At which pressure does the volume per atom of La2Al6AuPt (Cm) reach 20.006 Å³, within 0.040 Å³? This is determined here through PBE calculations in VASP 6.6.1. Calculations are available only at the following settings: 0, 1, 2 and 4 GPa.

Starting at 0 GPa, the value obtained is 20.829 Å³. At this stage the result is too high. It is known that pressure lowers the volume per atom. The search therefore moves to 1 GPa, where the value is 20.601 Å³. The straight line through the previous two results meets the target at about 3.6 GPa. Taking the nearest available setting, 4 GPa, the value obtained is 19.987 Å³. The value is sufficiently close to the target of 20.006 Å³, and the search is complete after three runs.